## Finding the pressure that gives Si7GeC6 (Cm) a chosen lattice parameter b

Below, the pressure is varied for Si7GeC6 (Cm) until its lattice parameter b lies within 0.01 Å of 3.05 Å. The calculations were done in SIESTA 5.4.2 with PBEsol. Keep in mind that runs exist for 0, 2, 4 and 8 GPa only.

We start at 0 GPa, which gives 3.08 Å. The value so far is too high. Since pressure usually shortens the lattice parameters, the next run moves to 2 GPa, which gives 3.07 Å.

Right direction, not far enough. The next run is at 8 GPa, which gives 3.02 Å. A straight line through the last two runs reaches the target at about 4.4 GPa. The nearest setting available is 4 GPa, which gives 3.05 Å. The result lies within the tolerance, and no further runs are needed.